For Ni3Sb4 (C2/m), the share of Ni replaced by Pd is sought at which the lattice parameter b comes to 4.2196 Å, with a tolerance of 0.0100 Å. The runs are PBEsol calculations performed in VASP. Only the settings 0, 33.3, 66.7 and 100 % are accessible to the calculations.

A first calculation at 0 % gives 4.0027 Å. The search began at an extreme of the available settings. The value obtained there was too low, which leaves only settings on one side. Of these, 33.3 % is taken next and gives 4.0698 Å. The value moved towards the target but not far enough. Continuing in the same direction, the run at 66.7 % gives 4.0834 Å.

The change was in the right direction but insufficient, so the next run is made further on, at 100 %. It yields 4.2227 Å. Since this is within the tolerance, the search terminates here, having required four runs. Interpolation between the runs places the setting for exactly 4.2196 Å at about 99.3 %.

The following table collects all runs described above, in chronological order.

| share replaced (%) | b (Å) |
|---|---|
| 0 | 4.0027 |
| 33.3 | 4.0698 |
| 66.7 | 4.0834 |
| 100 | 4.2227 |